# A crystal with a set surface energy among films with (11-20) faces

Goal: among 10 films with (11-20) faces, one with a surface energy of 2.574 J/m², within 0.080 J/m². Candidates run one by one with PBEsol in the unnamed plane-wave code.

From earlier calculations, the candidates have the following mean nearest-neighbour distances.

```
candidate          crystal structure    film  mean nearest-neighbour distance (Å)
ZrTiVN3(11-20)                  P3m1   6.1 Å                                 1.99
TiSnSe(11-20)                   P3m1   8.4 Å                                 2.56
ScTe(11-20)                NiAs type  10.1 Å                                 2.83
Cd4TeS3(11-20)                  R-3m   7.8 Å                                 2.57
LaAlSi2(11-20)                 P-3m1   8.3 Å                                 2.59
GaInSbAs(11-20)                  R3m   4.3 Å                                 2.52
CoNiCu(11-20)                   P3m1   4.9 Å                                 2.36
Zr2TaSiC4(11-20)                P3m1   6.8 Å                                 1.99
CoCu(11-20)                  WC type   3.7 Å                                 2.31
AlIn4Sb2P3(11-20)                R3m   4.3 Å                                 2.50
```

In earlier results for films with (11-20) faces, the surface energy is mostly lower when the mean nearest-neighbour distance is larger. This is used to pick candidates.

1. Beginning with GaInSbAs(11-20), the result is 0.351 J/m².
2. That is too low, so the next candidate has a smaller mean nearest-neighbour distance: ZrTiVN3(11-20), with 1.99 Å. It gives 2.565 J/m².

This is the crystal sought, found after two runs.